## Matching a required formation energy across crystals that contain indium

Using MACE-MPA-0 in MACE, we calculated the formation energy for one candidate at a time in order to find which of 15 crystals that contain indium reaches -2.3166 eV/atom within 0.0900 eV/atom.

Earlier calculations provide the mean nearest-neighbour distance of each candidate. These are collected in the following table.

<table>
<tr><th>candidate</th><th>structure</th><th>mean nearest-neighbour distance (Å)</th></tr>
<tr><td>Li2ScInO4</td><td>P-3m1</td><td>1.90</td></tr>
<tr><td>InNiAgAu</td><td>F-43m</td><td>2.80</td></tr>
<tr><td>ScAlIn2N4</td><td>I-4</td><td>2.01</td></tr>
<tr><td>ScInS3</td><td>Cm</td><td>2.55</td></tr>
<tr><td>In2CdS4</td><td>spinel</td><td>2.59</td></tr>
<tr><td>Y6ZnInC2</td><td>P4/mmm</td><td>2.64</td></tr>
<tr><td>AlIn3O6</td><td>R-3</td><td>2.05</td></tr>
<tr><td>Al2Ga3InSb6</td><td>P3m1</td><td>2.70</td></tr>
<tr><td>AlIn3As2P2</td><td>Cmm2</td><td>2.50</td></tr>
<tr><td>ZnInNiBi</td><td>P3m1</td><td>2.59</td></tr>
<tr><td>InNi6As</td><td>P4/mmm</td><td>2.53</td></tr>
<tr><td>TaInO4</td><td>P-4m2</td><td>2.04</td></tr>
<tr><td>InSbSe4</td><td>Cmmm</td><td>2.72</td></tr>
<tr><td>TaInB4</td><td>Pmmm</td><td>2.03</td></tr>
<tr><td>Sc3Ga2InN6</td><td>C2/m</td><td>2.17</td></tr>
</table>

The selection relied on a trend seen in earlier results for crystals that contain indium, in which a larger mean nearest-neighbour distance usually accompanies a higher formation energy.

The first candidate, InNi6As, gave a formation energy of -0.1265 eV/atom.

To lower the value, a candidate with a smaller mean nearest-neighbour distance was selected. Li2ScInO4, with 1.90 Å, gave -2.3542 eV/atom.

As the value lies within the tolerance, this is the crystal sought, found after two runs.